Using UPET 0.3.1 and PET-OMat-S, we search for the biaxial strain in the (110) plane at which MgO (rock salt) reaches a density of 3.41 g/cm³ within 0.01 g/cm³. Calculations are available only at the following settings: 0, +1.2, +2.4 and +3.6 %.

To start, we try +3.6 %, which gives 3.27 g/cm³. Recall that stretching a crystal usually lowers its density. The value so far being too low, the next run takes +2.4 %, and the result is 3.34 g/cm³. A straight line through the last two runs reaches the target at about +1.2 %. The nearest available setting is +1.2 %, which gives 3.41 g/cm³. That value lies close enough to the target of 3.41 g/cm³, and the search stops after three runs.